## Crystals of space group C2/m that contain platinum: selection by bulk modulus

Which of 12 crystals of space group C2/m that contain platinum has a bulk modulus of 178.91 GPa, within 4.00 GPa? To answer this, the bulk modulus is calculated for one candidate at a time with SevenNet-0 in SevenNet.

Earlier calculations give the formation energy of each candidate, as listed below.

\begin{tabular}{lr}
\hline
candidate & formation energy (eV/atom) \\
\hline
MnCo3Ni2Pt2 & -0.064 \\
Cu2AgPt & -0.017 \\
Cu2PtRh & -0.061 \\
Co2NiPt3 & -0.031 \\
Cu5Pt & -0.063 \\
Ni2PdPt & 0.002 \\
NiCu2Pt & -0.096 \\
Ni2PtRh2Ru & 0.041 \\
Ni2Pt3Ru & 0.010 \\
Fe2PdPt & -0.118 \\
Fe4Ni3Pt & -0.069 \\
Co2NiPdPt2 & -0.051 \\
\hline
\end{tabular}

Among crystals of space group C2/m that contain platinum, a higher formation energy has mostly gone with a higher bulk modulus in earlier results. The choice of candidate follows this. As a starting point, Ni2Pt3Ru is calculated, giving a bulk modulus of 252.75 GPa. Since the result exceeds the target, the next candidate is Fe4Ni3Pt, with a lower formation energy of -0.069 eV/atom. Its result is 145.00 GPa. The last two results, on a straight line, point to a formation energy near -0.044 eV/atom. Among the candidates not yet calculated, Co2NiPdPt2 (-0.051 eV/atom) lies nearest and gives 211.83 GPa. A linear estimate puts the target at a formation energy of about -0.060 eV/atom. Of the remaining crystals, Cu2PtRh is nearest, at -0.061 eV/atom, and it yields 200.41 GPa. This is too high, so a crystal with a lower formation energy comes next: MnCo3Ni2Pt2, whose formation energy is -0.064 eV/atom. It gives 182.19 GPa. Since its value falls within the tolerance, this crystal is the one sought.